Which of 9 crystals that contain lithium has an elastic constant C33 of 56.97 GPa, within 3.00 GPa? Elastic constant C33 is calculated one candidate at a time with PBE+D3(BJ) in CP2K.

Earlier calculations give the volume per atom of each candidate:

```json
[
  {"candidate": "LiAlSe2", "structure": "R3m", "volume per atom (Å³)": 22.43},
  {"candidate": "LiAsO2", "structure": "R-3m", "volume per atom (Å³)": 10.58},
  {"candidate": "LiSbO2", "structure": "R-3m", "volume per atom (Å³)": 12.72},
  {"candidate": "LiAlTe2", "structure": "R3m", "volume per atom (Å³)": 28.44},
  {"candidate": "Li3SI", "structure": "R3", "volume per atom (Å³)": 20.09},
  {"candidate": "LiInTe2", "structure": "I-42d", "volume per atom (Å³)": 32.03},
  {"candidate": "LiAlS2", "structure": "R3m", "volume per atom (Å³)": 19.06},
  {"candidate": "Li3Ag", "structure": "P6_3/mmc", "volume per atom (Å³)": 15.56},
  {"candidate": "LiCl", "structure": "wurtzite", "volume per atom (Å³)": 19.89}
]
```

In earlier results for crystals that contain lithium, the elastic constant C33 is mostly lower when the volume per atom is larger. This is used to pick candidates.

Start with LiInTe2. Its elastic constant C33 is 43.38 GPa.

The result is too low, so LiAlTe2 follows, its volume per atom smaller at 28.44 Å³. Result 51.38 GPa.

The value lies below the target, and a candidate with a smaller volume per atom is taken: LiAlSe2 (22.43 Å³), which gives 59.25 GPa.

This crystal meets the target of 56.97 GPa within tolerance. Search ends.